# The mean nearest-neighbour distance of Sr3Ti2SnO9 (P4/mmm) as a function of biaxial strain in the (001) plane

The question here concerns Sr3Ti2SnO9 (P4/mmm): for what biaxial strain in the (001) plane is its mean nearest-neighbour distance equal to 2.161 Å, within 0.001 Å? I address it with SevenNet-l3i5, as implemented in SevenNet. The available data are limited to the settings 0, +1.5, +3 and +4.5 %.

The run at +1.5 %, with which I began, gives 2.151 Å.

It is known that stretching a crystal usually moves its atoms apart. With the current value too low, this points me towards +3 %, where the result is 2.161 Å. The result falls within the tolerance, and two runs were enough to reach it.